Searching crystals that contain cadmium for a target formation energy

This section looks for a crystal among 10 crystals that contain cadmium whose formation energy is -0.9701 eV/atom, within 0.0300 eV/atom. Candidates are calculated one after another with PET-MAD-S 1.6 in UPET. Already available for all candidates is the mean atomic mass, given in this table.

| candidate | structure | mean atomic mass (u) |
|---|---|---|
| CdAg2Sn | Heusler | 112 |
| CsCdF3 | cubic perovskite | 60 |
| CdHgAsBr | R3m | 117 |
| Cd4Te3Se | P-4m2 | 114 |
| ZnCdSe2 | Cm | 84 |
| Na2SrCdSb2 | Pmc2_1 | 82 |
| MgZnCd2TeS3 | Pm | 67 |
| SrLi2CdSb2 | Pmc2_1 | 76 |
| Zn2Cd4Te5Se | Pmm2 | 108 |
| Cd5TeS4 | R3m | 82 |

For crystals that contain cadmium, earlier results suggest that the formation energy is mostly higher where the mean atomic mass is higher. Candidates are chosen with this in mind.

The search begins with Cd5TeS4, which gives -0.7488 eV/atom. Since the value is above the target, a candidate with a lower mean atomic mass is chosen: SrLi2CdSb2, at 76 u. Its result is -0.7892 eV/atom. The result exceeds the target. Moving to a lower mean atomic mass, the next candidate is MgZnCd2TeS3 (67 u), which gives -0.9717 eV/atom. This is the crystal that was looked for, so the search ends here.